**Finding the strain along [100] under uniaxial stress that gives MgZnCdO3 (Imm2) its desired transverse strain**

The aim here is to find the strain along [100] under uniaxial stress at which MgZnCdO3 (Imm2) attains a transverse strain of 1.03 %, to within 0.10 %. The answer comes from calculations with PBE, run in ABINIT. Calculations are available only at the following settings: -3, -1.5, +1.5 and +3 %.

An initial run is made at +1.5 %, and it gives -0.55 %. It is well established that a crystal that is stretched in one direction usually shrinks across it. As the current result was too low, the setting -3 % was the sensible next choice, and it returned 1.06 %. That is close enough to the target of 1.03 %, so the search stops after two runs. Between the runs, the value should pass through exactly 1.03 % at approximately -2.92 %.